Which biaxial strain in the (0001) plane gives AlGaB2N4 (P3m1) a mean nearest-neighbour distance of 1.6754 Å, within 0.0006 Å? To find out, we ran PBEsol calculations in VASP 6.6.1 at several settings. Only the settings -1.5, -0.75, 0, +0.75 and +1.5 % were available for the runs.

A first calculation at 0 % gives a value of 1.6742 Å. Because stretching a crystal usually moves its atoms apart, a result that is too low tells us which side of the range to try next. We therefore choose +1.5 % and obtain 1.6803 Å. The target lies between the results at 0 % and +1.5 %, so the next run is at +0.75 %, between them. It gives 1.6773 Å. Since the settings 0 % and +0.75 % are neighbours and their results bracket the target of 1.6754 Å without either falling within the tolerance, no available setting satisfies the requirement. The closest is 0 %, which gives 1.6742 Å. A straight-line estimate puts the target at about +0.29 %.